Our target is an effective electron mass of 0.29 mₑ, with a tolerance of 0.02 mₑ. The candidates are 9 crystals of three elements. We compute their effective electron masses one by one with PBEsol in GPAW. The geometries used here come from an earlier relaxation with LDA.

The table lists the minimum direct gap of each candidate. These values come from earlier calculations.

```json
[
  {"candidate": "WAs2O7", "structure": "P2_1/c", "minimum direct gap (eV)": 2.75},
  {"candidate": "ScInN2", "structure": "R-3m", "minimum direct gap (eV)": 2.75},
  {"candidate": "TiPbO4", "structure": "Cmmm", "minimum direct gap (eV)": 0.93},
  {"candidate": "Sr2IBr3", "structure": "P-6m2", "minimum direct gap (eV)": 3.19},
  {"candidate": "NaGe3P3", "structure": "Pmc2_1", "minimum direct gap (eV)": 1.34},
  {"candidate": "Si2N2O", "structure": "Cmc2_1", "minimum direct gap (eV)": 5.24},
  {"candidate": "SiPbF6", "structure": "R-3", "minimum direct gap (eV)": 5.67},
  {"candidate": "KGe3P3", "structure": "Pmc2_1", "minimum direct gap (eV)": 1.37},
  {"candidate": "Zn3TeS2", "structure": "P3m1", "minimum direct gap (eV)": 0.31}
]
```

Earlier results give us a guide for crystals of three elements. The minimum direct gap and the effective electron mass mostly rise together in them. So a larger minimum direct gap points to a larger effective electron mass.

1. We start with NaGe3P3. The calculation gives 0.37 mₑ.
2. Too high. Next comes TiPbO4, with a smaller minimum direct gap of 0.93 eV. It yields 0.29 mₑ.

The tolerance is met. We have found the crystal after two runs.